Solution sheet: shear modulus of crystals that contain aluminium

Which of 13 crystals that contain aluminium has a shear modulus of 31.9 GPa, within 3.0 GPa? The shear modulus is calculated for one candidate at a time, with MACE-MPA-0 in MACE 0.3.16.

The formation energy of every candidate is known from earlier calculations. Here they are.

| candidate | structure | formation energy (eV/atom) |
|---|---|---|
| Al2Ga3Bi2As3 | R3m | -0.15 |
| AlGa2SbAs2 | I-4m2 | -0.31 |
| ScHfAlGa | Imma | -0.42 |
| AlGa2Bi3 | I-4m2 | 0.03 |
| Al7Co2Ni5 | P2/m | -0.64 |
| TiAlRu | I4mm | -0.64 |
| TaAlPb2O6 | Fm-3m | -2.36 |
| Al4Ga4As3PN4 | R3m | -0.36 |
| Al2Ga3InP6 | Cm | -0.45 |
| Al2Ga4AsP5 | P1 | -0.48 |
| Hf2AlNi2 | P4/mbm | -0.58 |
| Ti4AlAsC2 | P-6m2 | -0.83 |
| NbAlPb2O6 | P4/mmm | -2.23 |

Earlier results for crystals that contain aluminium help here. In these, the shear modulus is mostly lower when the formation energy is higher. The calculation for AlGa2Bi3 comes first. It gives a shear modulus of 17.7 GPa. The result is below the target. We pick a crystal with a lower formation energy. This is Al4Ga4As3PN4, at -0.36 eV/atom. It gives 32.8 GPa. The result meets 31.9 GPa. This is the crystal we sought, found after two runs.